Setting the mean nearest-neighbour distance of TiTaSi2Ge2 (F222) by adjusting the shear strain between [010] and [001]

Using PET-OMat-S in UPET 0.3.1, we look for the shear strain between [010] and [001] that brings the mean nearest-neighbour distance of TiTaSi2Ge2 (F222) to 2.5887 Å, within 0.0008 Å. We can run calculations at 0, +1.5, +3 and +4.5 % and at no other settings.

We start at +4.5 %, which gives 2.5788 Å. The first run used the setting at one end of the range, and its value came out too low. That leaves only the settings on one side, so +3 % is tried next. It gives 2.5840 Å.

On a straight line through the two most recent points, the target would be met at about +1.6 %. The closest available setting, +1.5 %, gives 2.5893 Å. This meets the target of 2.5887 Å within the tolerance, so no further runs are needed.

All of the runs above are collected in the following table, in the order in which they were made.

| strain (%) | mean nearest-neighbour distance (Å) |
|---|---|
| 4.5 | 2.5788 |
| 3 | 2.5840 |
| 1.5 | 2.5893 |